Target: a Debye temperature of 559.7 K, within 10.0 K. Candidates: 14 crystals of four elements. Method: PBE in GPAW, one candidate per run. Values of volume per atom for each candidate, from earlier calculations, are listed below.

| candidate | structure | volume per atom (Å³) |
|---|---|---|
| SrSn2PbO6 | Fm-3m | 13.87 |
| ZnHgTeS | R3m | 28.03 |
| Li3LaSeC | P3m1 | 16.08 |
| Ba2ZrTiO6 | Fm-3m | 14.02 |
| LiGaSeS | I2_12_12_1 | 22.41 |
| Al2InAs2N | I-4m2 | 19.65 |
| Al4SbAsP2 | Cm | 23.66 |
| Ca4TeCI2 | C2/m | 30.08 |
| Li3LaBiP | P3m1 | 21.23 |
| ZnCdHgS3 | P3m1 | 24.28 |
| AlInSbP | Pmm2 | 27.81 |
| MgZnAl4O8 | F-43m | 9.80 |
| CaPbB4C4 | I422 | 11.71 |
| MgZnBeTe3 | P3m1 | 28.66 |

For crystals of four elements, earlier results indicate that a larger volume per atom mostly goes with a lower Debye temperature. The next candidate is chosen on this basis.

1. AlInSbP is calculated first and gives 283.4 K.
2. Below target. Next is Li3LaSeC, with a smaller volume per atom (16.08 Å³). Result: 388.1 K.
3. The result falls short of the target. The next candidate has a smaller volume per atom: MgZnAl4O8 (9.80 Å³), which gives 774.0 K.
4. A straight line through the last two results puts the target at a volume per atom of about 13.29 Å³. Of the remaining candidates, SrSn2PbO6 comes nearest (13.87 Å³), and it gives 463.0 K.
5. From a straight line through the two most recent results, the target lies at a volume per atom of about 12.60 Å³. The next run is therefore CaPbB4C4 (volume per atom 11.71 Å³), giving 566.7 K.

The crystal therefore matches the target, and no further candidates are needed.